Search over thickness of a hydrogen-capped film with (110) faces for a target band gap in SiGe (zinc blende)

This section follows a search for the thickness of a hydrogen-capped film with (110) faces that brings the band gap of SiGe (zinc blende) to 1.24 eV, with a tolerance of 0.06 eV, based on revTPSS runs in VASP. The geometries were taken from an earlier relaxation with PBEsol. Runs are available at 3.9, 5.9, 7.8 and 9.8 Å and at no other settings, which means the setting in question can only be one of these.

The initial run is made at 5.9 Å and gives 1.52 eV.

As the result is too high and the direction of change is not yet known, the next run is placed at 7.8 Å, which yields 1.21 eV.

This lies within the tolerance, so the search ends here after two runs.